Among 15 crystals that contain zinc, the question is which has a band gap of 1.473 eV, within 0.080 eV. To answer it, candidates are calculated in turn with PBEsol in VASP.

Earlier calculations give the formation energy for every candidate, as listed below.

| candidate | structure | formation energy (eV/atom) |
|---|---|---|
| Zn2CdTe2S | Cm | -0.471 |
| MgZn3CdSe5 | R3m | -0.732 |
| MgZn3Si2Sn2O12 | R3 | -2.063 |
| Zn3Te2Se | Immm | -0.233 |
| ZnS | rock salt | -0.544 |
| Zn6Bi3As | R-3m | 0.237 |
| MgZnHg2S4 | Pmm2 | -0.627 |
| MgZnCd2Te3Se | P1 | -0.545 |
| Zn3HgTe3S | P3m1 | -0.350 |
| Zn3CdSiSnO8 | R3m | -1.654 |
| ZnGeO3 | Pnma | -1.601 |
| Mg4ZnCd3Te8 | R3m | -0.593 |
| ZnGa3 | Cu3Au type | 0.044 |
| Na3LiZn2S4 | Imm2 | -0.937 |
| Y3ZnTl2 | P-3m1 | -0.421 |

Within crystals that contain zinc, the band gap has mostly been smaller where the formation energy is higher, according to earlier results. This rule, limited to crystals that contain zinc, steers the choice of candidates.

The first calculation, for Zn3Te2Se, gives a band gap of 0.000 eV. The value is too low. A lower formation energy should help, so ZnGeO3 (-1.601 eV/atom) is next. Its result is 1.925 eV. Because this is too high, we try Na3LiZn2S4, which has a higher formation energy (-0.937 eV/atom), and obtain 1.491 eV. With this result the search is complete, and this is the crystal that was looked for.